## Search over biaxial strain in the (001) plane for a wanted volume per atom of BaSrHfSnO6 (P4_2/mmc)

Here the biaxial strain in the (001) plane is varied until the calculated volume per atom of BaSrHfSnO6 (P4_2/mmc) lies within 0.050 Å³ of 13.085 Å³. All runs use PET-MAD-S 1.6 in UPET 0.3.1. Runs are possible only at the following settings: -4.5, -3, -1.5 and 0 %.

Starting at −1.5 %, the workflow obtains 13.700 Å³.

The value obtained so far is too high. Because stretching a crystal usually gives it more volume, the search moves to −4.5 %, which gives 13.109 Å³.

With this, the target of 13.085 Å³ is met within the tolerance, and no further runs are needed.